We seek the share of Si replaced by Al for which the lattice parameter a of Si7Ge5 (Cm) equals 13.117 Å within 0.008 Å. The calculations are done with PET-OMat-S using UPET 0.3.1. Only the settings 0, 4.76, 7.14 and 14.29 % were available for the runs.

A first calculation at 0 % returns 13.071 Å. Since the first setting lies at one end of the range, a result that is too low leaves only one side open. The search moves to 4.76 %. This run gives 13.116 Å. The search stops here. The setting 4.76 % yields 13.116 Å, meeting the target after two runs.